Goal: find the pressure at which Ti3CrCN3 (Cm) has a density of 5.51 g/cm³, give or take 0.01 g/cm³. Method: SevenNet-l3i5 in SevenNet 0.13.0. The settings we could run are 0, 1.5, 3, 4.5 and 6 GPa. Nothing in between was computed.

The first calculation, at 0 GPa, gives 5.41 g/cm³. The value so far is too low. Since pressure raises the density, the next run goes to 1.5 GPa, which gives 5.45 g/cm³. The value is closer but not there yet, so 3 GPa is next. It gives 5.48 g/cm³. A linear estimate gives about 4.5 GPa. The closest available setting is 4.5 GPa, with 5.51 g/cm³. Close enough to the target of 5.51 g/cm³. Done after four runs.